Candidates with a given maximum zone-centre phonon frequency without LO shift from crystals that contain caesium

Using PET-OMat-S in UPET 0.3.1, the maximum zone-centre phonon frequency without LO shift is calculated candidate by candidate until one of the 11 crystals that contain caesium comes within 30.0 cm⁻¹ of 474.9 cm⁻¹. The table below lists the mean nearest-neighbour distance of each candidate, taken from earlier calculations.

| candidate | structure | mean nearest-neighbour distance (Å) |
|---|---|---|
| Cs2SnPbI6 | P4/m | 3.3479 |
| CsLaSi4 | Pmmm | 2.7334 |
| CsRe2P2 | I4/mmm | 2.6833 |
| Cs4Ni3HgF12 | R-3m | 2.2743 |
| CsMo2BiO8 | P-3m1 | 1.9456 |
| CsLu2AsC | P4mm | 2.6764 |
| CsLiCoF4 | P4/mmm | 2.2016 |
| CsSrH3 | cubic perovskite | 2.6460 |
| Cs3SbAsCl9 | P3m1 | 2.8016 |
| Cs5Ag3 | P3m1 | 3.6539 |
| CsZr2P2 | I4/mmm | 2.8986 |

Earlier results for crystals that contain caesium show that those with a larger mean nearest-neighbour distance mostly have a lower maximum zone-centre phonon frequency without LO shift. This guides the choice of candidates.

The search begins with Cs4Ni3HgF12, which gives 444.1 cm⁻¹.

Since the value is below the target, a candidate with a smaller mean nearest-neighbour distance is chosen: CsLiCoF4, at 2.2016 Å. Its result is 472.7 cm⁻¹.

The search ends here, since this crystal meets the target of 474.9 cm⁻¹.